This entry determines, by MACE-MPA-0 calculations in MACE, the biaxial strain in the (110) plane at which Ge4SnTe2Se3 (I4mm) attains a density of 5.58 g/cm³ within 0.02 g/cm³. Calculations can be done at -2, -1, 0, +1 and +2 % and at no other settings.

A first calculation at 0 % yields 5.73 g/cm³. I next try +2 %, because the current value is too high and stretching a crystal usually lowers its density. The run gives 5.52 g/cm³.

A straight line through the last two runs reaches the target at about +1.4 %. The nearest setting available is +1 %, which gives 5.62 g/cm³. I end the search without a match. Between +1 % and +2 %, two neighbouring settings, the result passes 5.58 g/cm³, yet both fall outside the tolerance. Of the two, +1 % comes closest with 5.62 g/cm³. Interpolating linearly, I place the target at about +1.4 %.